For Si3Ge3N8 (P-6), we look for the biaxial strain in the (0001) plane at which the band gap comes to 2.9 eV within 0.1 eV. All runs use PBEsol and are done in GPAW 26.7.0. Runs can be done at -1.5, 0, +1.5 and +3 %, but not at any setting in between or beyond.

A first calculation at 0 % yields 3.2 eV. Since the result is too high and the direction is not yet known, we make a second run at +3 %. The result is 2.5 eV.

A linear estimate from the last two runs points to about +1.3 %. We use +1.5 %, the nearest setting we can run, and obtain 2.9 eV. That meets the target of 2.9 eV. The search is complete after three runs.

The table below lists every run described above, in the order in which they were made.

| strain (%) | band gap (eV) |
|---|---|
| 0 | 3.2 |
| 3 | 2.5 |
| 1.5 | 2.9 |